Sought: the biaxial strain in the (001) plane at which Si (Ia-3) has a density of 2.605 g/cm³, within 0.005 g/cm³. Calculations with PET-MAD-S 1.6 in UPET. Only the settings -2.4, -1.6, -0.8 and 0 % are available for runs.

Run 1 at 0 %: 2.541 g/cm³.

The value so far is too low. Since stretching a crystal usually lowers its density, the next setting is -1.6 %, which gives 2.602 g/cm³.

The search is complete after two runs, as this result lies within tolerance.